Finding the pressure that gives BaSnSO2 (P4/mmm) a chosen lattice parameter a

Calculations with r2SCAN in the unnamed plane-wave code are used to find out at which pressure the lattice parameter a of BaSnSO2 (P4/mmm) equals 4.14 Å, within 0.01 Å. Only the following settings are available for runs: 0, 2.5, 5 and 10 GPa.

At 0 GPa, the starting point, the result is 4.23 Å. At this stage the value is too high. Physics helps with the next step: pressure usually shortens the lattice parameters. We therefore choose 2.5 GPa, which gives 4.20 Å.

Still short of the target, we go on in the same direction to 5 GPa, which yields 4.18 Å. From a straight line through the last two points we estimate 10.0 GPa. The closest setting available is 10 GPa, giving 4.14 Å. This meets the target: at 10 GPa the value is 4.14 Å, after four runs.